The aim is to find, among 12 crystals that contain vanadium, one whose density is 4.585 g/cm³ to within 0.200 g/cm³. Each candidate is calculated in turn with TPSS, using VASP 6.6.1.

Below is the mean atomic mass for all candidates, known before the search starts.

```
candidate     structure  mean atomic mass (u)
V2Al             I4/mmm                  43.0
NbVC               P3m1                  52.0
HfVF6             Fm-3m                  42.9
VO2            P4_2/mnm                  27.6
VFeSb      half-Heusler                  76.2
Ta3Nb2VN6          P31m                  72.0
NbV2N3            P-62m                  39.5
VRu3         Cu3Au type                  88.5
VWC2               Pmm2                  64.7
V2C           CdI2 type                  38.0
VRh3         Cu3Au type                  89.9
HfV2        cubic Laves                  93.5
```

Among crystals that contain vanadium, a higher mean atomic mass has mostly gone with a higher density in earlier results. We use that to guide the choice.

The first candidate is V2C, and its density comes out as 5.860 g/cm³. The result is too high, so the next mean atomic mass should be lower. VO2 has 27.6 u. It gives 4.668 g/cm³. That matches the target of 4.585 g/cm³, and the search ends after two runs.